Which biaxial strain in the (0001) plane brings the band gap of ZnSiN2 (R3m) to 1.780 eV, give or take 0.010 eV? Runs with G0W0@PBE in VASP settle it. Before these calculations, the crystal structures were relaxed with PBE. The available runs cover 0, +0.5, +1 and +1.5 % and nothing in between.

We start at +0.5 % and obtain 1.718 eV. The result lies below the target, and one run cannot tell whether to raise or lower the setting. A second run at +1.5 % probes this and gives 1.585 eV. Drawing a straight line through the last two points puts the target near +0.03 %. The closest setting we can use is 0 %, and it yields 1.778 eV. This result falls inside the tolerance, and the search stops here.